Which of the crystals that contain aluminium has the formation energy we want

Among 11 crystals that contain aluminium, I searched for one with a formation energy of -0.368 eV/atom, within 0.030 eV/atom. The calculations used PET-OMAD-S in UPET, one candidate per run. Each candidate's mean atomic mass is already available. I list them below.

| candidate | structure | mean atomic mass (u) |
|---|---|---|
| AlIn3P4 | P-4m2 | 62 |
| AlGa2InP4 | Pm | 51 |
| AlAg | NiAs type | 67 |
| Al2In2SbAs3 | Fmm2 | 79 |
| KAlTeS | Pmm2 | 56 |
| AlGaIn2As4 | P3m1 | 78 |
| AlCu3 | Pm-3n | 54 |
| Al3InBi3As | Cm | 112 |
| AlIn4As3P2 | Cm | 77 |
| GaAlSb2 | P3m1 | 85 |
| Al4AsN3 | Pmm2 | 28 |

I went by a trend seen in earlier results for crystals that contain aluminium. Those with a higher mean atomic mass mostly have a higher formation energy.

1. GaAlSb2 came first. Its formation energy is -0.115 eV/atom.
2. Too high, so I picked AlAg, whose mean atomic mass is lower at 67 u. Its result is -0.093 eV/atom.
3. The rule of thumb doesn't hold for AlAg. Its result moved away from the target, so mean atomic mass is not the whole story. Since the value is too high, AlGa2InP4 follows, with its lower mean atomic mass of 51 u. The result is -0.373 eV/atom.

That matches the target of -0.368 eV/atom. The search ends with this crystal, after three runs.